This page records a search for the pressure that brings the density of CuAgO (Cmme) to 7.587 g/cm³ (tolerance 0.060 g/cm³), using PBEsol as implemented in VASP 6.6.1. Calculations are available only at 0, 2.5, 5 and 10 GPa.

The value obtained at 0 GPa, the starting point, is 7.086 g/cm³. The result up to this point is too low. Given that pressure raises the density, the setting 2.5 GPa is taken next, and it gives 7.596 g/cm³. As this lies within the tolerance around the target value, 7.587 g/cm³, the search stops here after two runs.